## Finding a crystal with a chosen formation energy among crystals that contain tantalum

This search covers 10 crystals that contain tantalum. The target is a formation energy of -1.6171 eV/atom, within 0.0600 eV/atom, calculated with PBE+D3(BJ) in GPAW for one candidate at a time.

The table below gives the known mean atomic mass of every candidate.

<table>
<tr><th>candidate</th><th>mean atomic mass (u)</th></tr>
<tr><td>TaReMo2S8 (P-6m2)</td><td>68.0</td></tr>
<tr><td>Zr4Hf3TaS16 (P3m1)</td><td>66.4</td></tr>
<tr><td>TaRe3Te2S6 (P-6m2)</td><td>98.9</td></tr>
<tr><td>Zr4HfTa3S16 (P3m1)</td><td>66.6</td></tr>
<tr><td>TaSbAs2Cl2 (P3m1)</td><td>87.2</td></tr>
<tr><td>TaSbI (P3m1)</td><td>143.2</td></tr>
<tr><td>Ta2WMoO11 (R3m)</td><td>54.5</td></tr>
<tr><td>Ta3ReTe4S4 (Pm)</td><td>114.0</td></tr>
<tr><td>TaAlTe4 (P-6m2)</td><td>119.7</td></tr>
<tr><td>Ta4MoS8 (P-3m1)</td><td>82.8</td></tr>
</table>

Within crystals that contain tantalum, earlier data show that crystals with a higher mean atomic mass mostly also have a higher formation energy. This is used to direct the search. First, Zr4HfTa3S16 is calculated, giving -1.4606 eV/atom. As the value is above the target, Zr4Hf3TaS16 is tried next, having a lower mean atomic mass (66.4 u). It yields -1.6140 eV/atom. This crystal fulfils the requirement. No further candidates are examined.